Using rVV10 in VASP, I search for the pressure that gives MnBrN (P-6m2) a mean nearest-neighbour distance of 2.1087 Å, with a tolerance of 0.0010 Å. Calculations can be run at 0, 1, 2, 3 and 4 GPa, but not at values in between or beyond these.

I start at 1 GPa, which gives 2.1251 Å. The value so far is too high. Since pressure usually brings the atoms closer together, I moved to 3 GPa, which gave 2.1139 Å. From the last two runs, a linear estimate gives roughly 3.9 GPa. I use 4 GPa, as close as the settings allow, and get 2.1090 Å. The search is complete after three runs, as the result falls within the tolerance.